At which biaxial strain in the (0001) plane does the minimum optical phonon frequency of GeTe (R3m) reach 97.82 cm⁻¹, within 1.00 cm⁻¹? Calculations with PBEsol in GPAW answer this. Runs are possible only at -2.4, -1.6, -0.8 and 0 %.

First run: 0 %, giving 73.41 cm⁻¹.

With the first run at a limit of the range and its value too low, the remaining choices all lie on one side. The run at -1.6 % yields 91.00 cm⁻¹.

Drawing a straight line through the last two points puts the target near -2.22 %, so -2.4 % comes next and gives 98.10 cm⁻¹.

Target reached: -2.4 % gives 98.10 cm⁻¹, close enough to 97.82 cm⁻¹, after three runs in all.